Reaching a target uniaxial stress in Sn3Te2Se (C2/m) by varying the strain along [010] under uniaxial stress

We want the strain along [010] under uniaxial stress at which Sn3Te2Se (C2/m) has a uniaxial stress of 0.416 GPa. A deviation of up to 0.090 GPa is acceptable. The calculations use r2SCAN in VASP 6.6.1. Only the settings -1.6, -0.8, +0.8 and +1.6 % are open to us.

The starting point is −0.8 %. There the value is −0.444 GPa.

At this point the value is too low. A known fact helps here: more stretching needs more tensile stress. It points the search toward +0.8 %. The value for +0.8 % is 0.428 GPa.

This meets the target within the tolerance. The search took two runs.

To hit exactly 0.416 GPa, interpolation suggests a setting of about +0.778 %.